At which pressure would the mean nearest-neighbour distance of ZrTiGe2O6 (P4/mmm) come to 2.1015 Å, within 0.0010 Å? We answered this with SevenNet-0 runs in SevenNet 0.13.0. Runs were possible only at 0, 2, 4, 6 and 8 GPa.

A first run at 0 GPa gave 2.1066 Å. The value was too high. Since pressure usually brings the atoms closer together, the next run used 2 GPa, which gave 2.1010 Å. The value was within the tolerance, which ended the search.